We want to know at which strain along [11-20] under uniaxial stress the volume per atom of GaAlP2 (P3m1) reaches 20.079 Å³, within 0.020 Å³. We answer this with r2SCAN calculations in the unnamed plane-wave code. Runs are available at -3, -2, -1 and 0 % and at no other settings.

At -1 %, the starting point, the calculation yields 20.312 Å³. The value obtained so far is too high. Since stretching a crystal usually gives it more volume, the next run uses -2 %, which gives 20.196 Å³. The linear estimate from the last two runs is about -3.0 %. The nearest setting we can use is -3 %, and it gives 20.077 Å³. With this result inside the tolerance, we stop after three runs.